A value of the strain along [0001] under uniaxial stress is looked for at which the maximum zone-centre phonon frequency without LO shift of LiAlO2 (R-3m) lies within 0.9 cm⁻¹ of 701.4 cm⁻¹. The calculations are done in UPET with PET-OMat-S. Calculations can be run only at the following settings: -4.5, -3, -1.5 and 0 %.

At -4.5 %, the first run gives 716.5 cm⁻¹.

The first run was made at an end of the range, and the value obtained was too high. Only the settings on one side therefore remain, so -3 % is tried next. It gives 706.5 cm⁻¹.

Since the last step was in the right direction but too short, the next run is made at -1.5 %, further along. It gives 701.0 cm⁻¹.

This is within the tolerance, so the search is complete.

If the runs are interpolated, exactly 701.4 cm⁻¹ would be reached at about -1.61 %.